The maximum instantaneous d-shell moment of crystals that contain vanadium and a search for a target value

Among 10 crystals that contain vanadium, I look for one with a maximum instantaneous d-shell moment of 1.84 μB, allowing 0.02 μB either way. Each candidate is calculated separately with PBEsol+DMFT in w2dynamics. For the structures themselves I relied on a prior relaxation with r2SCAN. The DMFT results are for the paramagnetic state at 600 K.

For each candidate, the maximum lasting d-shell moment is known from earlier calculations and is given here.

```
candidate,structure,max. lasting moment of a d shell (μB)
VGe3S8,Immm,0.6
V3CN2,Amm2,0.1
VMnGaNi,F-43m,0.5
ZrTiV2O8,P1,1.0
TiV3Mo8,P-4m2,0.9
HfVF6,Fm-3m,3.0
VW,Fd-3m,0.2
VGaSe2,R-3m,0.5
V2W3N5,P-6m2,0.2
VWO4,Pmn2_1,1.9
```

Earlier results on crystals that contain vanadium link a larger maximum lasting d-shell moment to a larger maximum instantaneous d-shell moment in most cases, and I rely on that when picking candidates. I begin the search with V3CN2 and obtain a maximum instantaneous d-shell moment of 1.69 μB. Since the value is too low, I choose a crystal with a larger maximum lasting d-shell moment, namely VMnGaNi at 0.5 μB. Its result is 1.98 μB. That is too high, so I turn to a crystal with a smaller maximum lasting d-shell moment: VW, whose maximum lasting d-shell moment is 0.2 μB. It gives 1.85 μB. This candidate is the one I wanted, found after three runs.